### Which of the crystals of two elements has the wanted mean nearest-neighbour distance

The target was a mean nearest-neighbour distance of 2.3488 Å, within 0.0200 Å. The candidates were 12 crystals of two elements. I calculated one at a time, with HSE06 in the unnamed code. The table lists the mean atomic mass of each candidate. These values were known beforehand.

| candidate | structure | mean atomic mass (u) |
|---|---|---|
| Al3Ir5 | Cmmm | 130.3 |
| V3W | Fm-3m | 84.2 |
| FeSi2 | P4/mmm | 37.3 |
| NbS | NiAs type | 62.5 |
| In2Au | antifluorite | 142.2 |
| InCu5 | R32 | 72.1 |
| Au3N | ReO3 type | 151.2 |
| CoN | zinc blende | 36.5 |
| PtRu | CsCl type | 148.1 |
| Nb3C2 | P-3m1 | 60.5 |
| Nb4Al3 | P6/mmm | 64.7 |
| Cr3Rh | Pm-3n | 64.7 |

I chose by mean atomic mass. In earlier results for crystals of two elements, crystals with a higher mean atomic mass mostly have a larger mean nearest-neighbour distance.

Nb4Al3 came first, with a result of 2.6167 Å.

The value was too high, so the next candidate needed a lower mean atomic mass. FeSi2 has 37.3 u. Its result was 2.3340 Å.

That matches 2.3488 Å within the tolerance. This is the one. It took two runs.